### Search over pressure for a target volume per atom of Ti2Al3Co (P4mm)

The pressure is sought at which the volume per atom of Ti2Al3Co (P4mm) comes to 14.351 Å³, to within 0.050 Å³. Runs use PBEsol with GPAW 26.7.0. The answer is limited to the computed settings, which are 0, 2.5, 5 and 7.5 GPa.

At 0 GPa, the starting point, the result is 14.450 Å³. The value so far is too high. Since pressure lowers the volume per atom, the next run uses 2.5 GPa, which gives 14.185 Å³. Between the neighbouring settings 0 GPa and 2.5 GPa, the result crosses the target of 14.351 Å³, but both values miss the tolerance. Closest is 0 GPa, giving 14.450 Å³. A straight line through the two results meets the target at roughly 0.9 GPa.